This section determines the share of Pb replaced by Sn for which FePdPb4 (I422) attains a maximum atomic spin moment of 1.921 μB, to within 0.070 μB, using PBE calculations in SIESTA. All structures entering these calculations had previously been relaxed with PBEsol. Only the settings 0, 25, 50, 75 and 100 % are available for the runs.

The first calculation, at 100 %, gives 1.791 μB. With the first run at an extreme setting and its value too low, all remaining choices lay on one side. Of these, 50 % was taken next. Its result was 2.402 μB. The target is enclosed by the runs at 50 % and 100 %. A calculation at 75 %, which lies between them, gives 2.150 μB. Between the neighbouring settings 75 % and 100 %, the result passes through the target of 1.921 μB, but neither setting itself lies within the tolerance. A straight line between their results suggests the target would be reached at about 91 %. The closest actual result is that of 100 %, namely 1.791 μB.